Which of the 14 crystals that contain zirconium has an effective hole mass of 2.130 mₑ, to within 0.070 mₑ? Calculations with PBEsol in CP2K answer this, taking one candidate at a time. All calculations use structures previously relaxed with PBE.

The band gap of each candidate is known from earlier calculations and is listed below.

```
candidate,structure,band gap (eV)
Zr5SnN8,R-3m,1.1
PbZrO3,I4/m,2.3
ScZrTiTaO8,I-4,2.7
ZrTiPb2O6,I4/m,2.0
PbZrO3,I4/mcm,2.0
ZrHfTiGeO8,I-4,3.2
ZrHfSn2Pb4O12,Amm2,1.9
Zr2Sn3O10,Cmmm,2.0
SrZrO3,I4/mcm,3.6
Zr3HfS8,Amm2,0.8
ZrTiPb2O6,P4/mmm,2.1
ZrTiSiSnO8,I-4m2,2.4
ScZr2TaO8,I-4,3.6
ZrSiO4,C2,4.7
```

The choice is guided by earlier results for crystals that contain zirconium, in which a larger band gap was mostly accompanied by a larger effective hole mass. Run 1: Zr3HfS8, 0.362 mₑ. The result falls short of the target. The next candidate has a larger band gap: ScZrTiTaO8 (2.7 eV), giving 1.664 mₑ. A straight line through the last two results puts the target at a band gap of about 3.4 eV. Of the crystals left, ZrHfTiGeO8 comes nearest, with 3.2 eV, and gives 2.119 mₑ. The tolerance is met, and this crystal is the one looked for. The search took three runs.